Target for this series: a change in volume per atom of −4.7 % for Sr2TiSnO6 (I4/m), within 0.2 %, by adjusting the pressure. Calculations are done with PBE in VASP 6.6.1. Calculations could be carried out only at the following settings: 2, 4, 6 and 8 GPa.

The first run, at 6 GPa, gave −3.6 %.

The value exceeds the target, and one run alone does not indicate the direction. A second run at 8 GPa gave −4.6 %. The target is thus met within the tolerance, and the search concludes.